Search over the thickness of a film with (0001) faces for Ni (hcp), target mean nearest-neighbour distance 2.4832 Å, tolerance 0.0006 Å. Method MACE-MPA-0, program MACE 0.3.16. Settings that can be run are limited to 4, 10, 16.1 and 22.1 Å.

First run at 4 Å: 2.4488 Å.

The starting setting was the end of the available range, and its value was too low. The search can move in one direction only. Next: 10 Å, giving 2.4819 Å.

Not yet far enough. Continuing in the same direction to 22.1 Å gives 2.4834 Å.

That meets the target 2.4832 Å within tolerance. Search stopped after three runs.